# Screening crystals that contain tungsten by shear modulus

The question is which of 10 crystals that contain tungsten has a shear modulus of 144.0 GPa, within 3.0 GPa. The shear modulus is calculated with PET-MAD-S 1.6 in UPET 0.3.1, one candidate at a time.

The volume per atom for each candidate, from earlier calculations:

| candidate | structure | volume per atom (Å³) |
|---|---|---|
| TaWSi2Ge2 | P4mm | 14.6 |
| Ta2W3CN4 | I4/mmm | 10.7 |
| ZrTa4W3C8 | R3m | 11.0 |
| WMo5N6 | C2/m | 10.0 |
| TaNbW2S5O3 | Cm | 16.0 |
| TaRuWC | P-6m2 | 13.2 |
| ZrTi2WC4 | I-4m2 | 10.9 |
| V3WAs4 | P-3m1 | 15.2 |
| W3Mo4 | C2/m | 15.9 |
| W3Mo3B2P2 | Amm2 | 12.8 |

The choice of candidates rests on earlier results for crystals that contain tungsten: those with a larger volume per atom mostly have a lower shear modulus.

I started with WMo5N6. Its shear modulus comes out as 164.0 GPa.

Since the value is too high, the next choice is ZrTi2WC4, whose volume per atom is larger at 10.9 Å³. The result is 167.4 GPa.

Against the rule of thumb, ZrTi2WC4 moved the value away from the target. The volume per atom evidently does not decide alone. I continued from there. Since the value is too high, the next choice is W3Mo3B2P2, whose volume per atom is larger at 12.8 Å³. The result is 87.2 GPa.

A straight line through the last two results puts the target at a volume per atom of about 11.5 Å³. Of those left, ZrTa4W3C8 comes nearest (11.0 Å³), and it gives 145.6 GPa.

So this crystal is the one that was wanted, and no further candidates need to be checked.